### Searching among sheets that contain indium for a chosen energy above the bulk

We go through 8 sheets that contain indium one at a time, computing the energy above the bulk with r2SCAN+rVV10 in the unnamed plane-wave code, until one lands within 0.01 J/m² of 0.32 J/m². Earlier calculations give the mean nearest-neighbour distance for each candidate, listed in the table below.

| candidate | form | mean nearest-neighbour distance (Å) |
|---|---|---|
| In6Se5S | 2 layers | 2.61 |
| In2Se3 | 2 layers | 2.62 |
| InTe | 2 layers | 2.81 |
| GaInSe2 | single layer | 2.51 |
| In2SeS | single layer | 2.55 |
| GaIn3Se3S | single layer | 2.52 |
| ScNb2InSe4S4 | single layer | 2.50 |
| ScInTe3 | 2 layers | 2.81 |

The choice follows a trend from earlier results: in sheets that contain indium, the mean nearest-neighbour distance and energy above the bulk mostly move in opposite directions, so a larger mean nearest-neighbour distance points to a lower energy above the bulk.

In2Se3 goes first, with an energy above the bulk of 0.15 J/m². Since the value is too low, we try ScNb2InSe4S4, which has a smaller mean nearest-neighbour distance (2.50 Å). Result: 0.32 J/m². That settles it. This crystal is the one sought, found after two runs.